### Finding the share of Ga replaced by Sc that gives Ga2InN3 (Cm) a chosen formation energy

This search uses PBEsol in Quantum ESPRESSO 7.5 to find the share of Ga replaced by Sc at which Ga2InN3 (Cm) reaches a formation energy of −0.728 eV/atom within 0.040 eV/atom. The available settings are 0, 25, 50, 75 and 100 %. Any answer therefore has to be one of these values.

We begin at 75 % and obtain −0.968 eV/atom. This is too low, and a single run does not tell us which way to go. So we make a second run, at 25 %, which gives −0.563 eV/atom.

A linear estimate from the last two runs puts the target at roughly 45 %. The nearest setting available is 50 %, and the run there yields −0.749 eV/atom. This meets the target within the tolerance, and the search stops here. All together, three runs were made.

To see the runs side by side, the table below gives each of them in the order it was carried out.

```
share replaced (%)	formation energy (eV/atom)
75	-0.968
25	-0.563
50	-0.749
```